Which of the crystals of space group P-42m reaches the wanted formation energy

Which of 14 crystals of space group P-42m has a formation energy of −0.950 eV/atom, within 0.100 eV/atom? The candidates were calculated one at a time with PBE in CP2K 2026.2 to answer this.

Known from earlier work, the volume per atom of each candidate appears in the table below.

```
candidate   volume per atom (Å³)
ZrHf3S8                   20.505
TaSiGe4Pb2                28.153
Ga4SbAs2P                 24.724
Zr2HfTiS8                 20.099
ScAl2GaN4                 11.907
ZrHf2TiO8                 10.849
YGa2InN4                  14.493
Zr2HfTiSe8                23.612
Y2ScAlN4                  15.300
Zr2HfTiO8                 11.055
YScAl2N4                  13.416
ScAl2BN4                  10.251
Li2NbAgS4                 28.123
TiSi2Ge4Sn                24.740
```

The choice of candidates was guided by a trend seen earlier for crystals of space group P-42m: where the volume per atom is larger, the formation energy is mostly higher as well. The first candidate is ScAl2GaN4, whose formation energy comes out as −1.189 eV/atom. The value is too low, which points to a crystal with a larger volume per atom, and YScAl2N4, whose volume per atom is 13.416 Å³, yields −1.340 eV/atom. With YScAl2N4, the value moves away from the target rather than toward it, so the volume per atom cannot be the whole story. The search therefore continues. As the result falls short of the target, Y2ScAlN4, with a larger volume per atom of 15.300 Å³, is calculated next and gives −1.361 eV/atom. Contrary to the rule of thumb, Y2ScAlN4 takes the value further from the target, which shows that the volume per atom does not decide everything, and the search continues. To raise the value, the search moves to a larger volume per atom and takes Zr2HfTiS8 (20.099 Å³), which gives −1.332 eV/atom. Since the result lies below the target, the next candidate has a larger volume per atom. It is Zr2HfTiSe8, at 23.612 Å³, and it gives −1.034 eV/atom. This is the crystal the search was looking for, so no further candidates were examined.